Starting from 9 crystals of four elements, candidates were calculated one by one with revPBE+D3(BJ) in CP2K 2026.2 to find one with a Young's modulus of 31.29 GPa, within 2.00 GPa. The table below lists the mean nearest-neighbour distance of the candidates, taken from earlier calculations.

| candidate | structure | mean nearest-neighbour distance (Å) |
|---|---|---|
| Cd2HgSe2S | I-4m2 | 2.5957 |
| BaCa2PbO | P4/mmm | 2.7381 |
| CsLiBrCl | P4/nmm | 2.7138 |
| Cs2Li2BrCl3 | P-4m2 | 2.7095 |
| SrHgPBr | Pmm2 | 2.7703 |
| Zn2Hg2SeS3 | P3m1 | 2.4055 |
| Si3Ge2SnC2 | P3m1 | 2.0608 |
| Cd3Hg2SeS4 | R3m | 2.5492 |
| Zn2Cd3SeS4 | R3m | 2.4410 |

For crystals of four elements, earlier results indicated that the Young's modulus is mostly lower where the mean nearest-neighbour distance is larger. This was used to pick candidates.

First, Cd3Hg2SeS4 was calculated, giving 34.63 GPa. This was too high, so a crystal with a larger mean nearest-neighbour distance came next: Cd2HgSe2S, with a mean nearest-neighbour distance of 2.5957 Å. It gave 34.01 GPa. Being too high, this pointed to a crystal with a larger mean nearest-neighbour distance. The choice was CsLiBrCl, with 2.7138 Å, and it gave 19.46 GPa. The result was below the target, and the next candidate was chosen with a smaller mean nearest-neighbour distance. This was Cs2Li2BrCl3 (2.7095 Å), which gave 19.91 GPa. The search closed without a result. From the values obtained and the rule that guided the choice of candidates, the mean nearest-neighbour distance sought lay between 2.5957 Å and 2.7095 Å. Of the candidates still untried, none fell between these limits. Among the crystals computed, Cd2HgSe2S was closest, at 34.01 GPa.